**Selecting from crystals that contain titanium for a required electronic permittivity**

Using PBE in Quantum ESPRESSO, we calculate the electronic permittivity of 13 crystals that contain titanium one after the other until one of them comes within 0.2 of 7.7. Structural relaxation was done beforehand with PBEsol.

The table below gives the band gap for each candidate, taken from earlier calculations.

\begin{tabular}{lr}
\hline
candidate & band gap (eV) \\
\hline
SrTiO3 (I4/mcm) & 2.00 \\
SrTiO3 (P4mm) & 1.93 \\
BaTiO3 (Amm2) & 2.19 \\
CaTiO3 (Amm2) & 2.31 \\
BaSrTi2O6 (Amm2) & 2.05 \\
TiO2 (P4\_2/mnm) & 1.89 \\
CaTiO3 (cubic perovskite) & 1.98 \\
TiPtSi (half-Heusler) & 0.90 \\
SrCaTi2O6 (I-42m) & 2.27 \\
TiSiO4 (F-43m) & 4.14 \\
TiNF (half-Heusler) & 1.62 \\
PbTiO3 (Amm2) & 1.93 \\
HfTiO4 (Cmmm) & 2.20 \\
\hline
\end{tabular}

In crystals that contain titanium, as earlier results show, the electronic permittivity mostly decreases as the band gap becomes larger. This served as our guide in the search. First we calculate SrTiO3 (I4/mcm) and obtain 6.2. To bring the value up, we take TiNF, which has a smaller band gap (1.62 eV). This gives 10.4. A linear estimate from the last two results gives a band gap of about 1.86 eV. The closest remaining candidate is TiO2, at 1.89 eV. It gives 7.7. Since this crystal meets the target, we stop here.